To find which of 12 crystals that contain gallium comes within 0.1 eV of a band gap of 0.7 eV, I ran LDA in ABINIT for one candidate at a time.

Earlier calculations already give the volume per atom of every candidate. They are listed below.

| candidate | structure | volume per atom (Å³) |
|---|---|---|
| ScAlGaN3 | P3m1 | 9.36 |
| LiGa2Pt | Heusler | 13.67 |
| GaAl3N4 | P3m1 | 10.38 |
| Ga2InSbAs2 | P3m1 | 25.67 |
| AlGa2Sb3 | P3m1 | 27.90 |
| GaAlN2 | R3m | 10.61 |
| GaS | P-6m2 | 20.53 |
| GaBN2 | P-6m2 | 12.22 |
| GaAgO2 | P6_3/mmc | 11.47 |
| AlGaB2N4 | P3m1 | 8.16 |
| Ga2InN3 | P3m1 | 12.33 |
| GaInSb2 | P3m1 | 30.54 |

The choice of candidates rests on earlier results for crystals that contain gallium: those with a larger volume per atom mostly have a smaller band gap.

The first candidate is LiGa2Pt, with a band gap of 0.0 eV. The value is too low, so a smaller volume per atom is needed. GaAl3N4, at 10.38 Å³, gives 3.6 eV. A straight line through the last two results puts the target at a volume per atom of about 13.03 Å³. Of those left, Ga2InN3 comes nearest (12.33 Å³), and it gives 0.7 eV. This is the crystal I was looking for, so the search ends here.